### Matching a wanted Debye temperature within crystals of space group R3

Using PET-OMAD-S in UPET 0.3.1, we calculate the Debye temperature of 15 crystals of space group R3 one after the other until one of them comes within 20.0 K of 257.6 K. From earlier calculations, the volume per atom of each candidate is already known. The values are listed below.

```
candidate      volume per atom (Å³)
Ru3MoGe4                       14.3
Co4Si3Ge                       10.9
Ni4Si3Ge                       11.5
Ge3Sn3N8                       13.1
ZrSi5C6                        11.2
Mg2ZrTiS6                      19.7
Na2TiWO6                       11.3
Mg2SiGeO6                       9.3
Ca3Ga3GeSn2H3                  18.6
CuAgAu4Sn6                     21.8
Mg2HfGeSe6                     23.0
Mg2TiGeSe6                     22.0
Sr3Ga3SiGe2H3                  18.4
Li2TiMoO6                       9.9
Mg2SiGeSe6                     21.6
```

In crystals of space group R3, as earlier results show, the Debye temperature mostly decreases as the volume per atom becomes larger. This served as our guide in the search.

1. The first candidate is Li2TiMoO6, and its Debye temperature comes out as 557.1 K.
2. Too high, so we move to a larger volume per atom. The candidate Sr3Ga3SiGe2H3 has 18.4 Å³ and gives 332.4 K.
3. The next candidate is chosen with a straight line through the last two results, which meets the target at a volume per atom of about 21.2 Å³. This is closest to Mg2SiGeSe6 (21.6 Å³), which gives 292.0 K.
4. To bring the value down, we take Mg2HfGeSe6, which has a larger volume per atom (23.0 Å³). This gives 236.9 K.
5. A straight-line estimate through the latest two results gives a volume per atom of about 22.5 Å³. Of the candidates not yet calculated, Mg2TiGeSe6 lies nearest, at 22.0 Å³, and yields 249.2 K.

This crystal is the one the search was after. Finding it took five runs in total.